I want the pressure at which the mean nearest-neighbour distance of TiWCN (R3m) reaches 2.1216 Å, within 0.0010 Å. I calculate it with PBE in GPAW. I can only run the calculation at 0, 3, 6 and 12 GPa.

Starting point 0 GPa. Result: 2.1357 Å. I need to correct a value that is too high. Given that pressure usually brings the atoms closer together, the setting to try is 6 GPa. It yields 2.1218 Å. That is within the tolerance, so I stop here.